### Target density for Al2SbP (R3m) and the biaxial strain in the (0001) plane that yields it

Target: a density of 3.519 g/cm³ for Al2SbP (R3m), within 0.005 g/cm³. The biaxial strain in the (0001) plane is varied. Runs use MACE-MPA-0 in MACE. Runs are available only at -1, -0.5, 0, +0.5 and +1 %.

Starting at 0 % gives 3.471 g/cm³. The value so far is too low. Since stretching a crystal usually lowers its density, the next setting is −1 %. It gives 3.517 g/cm³. This meets the target of 3.519 g/cm³. No further runs.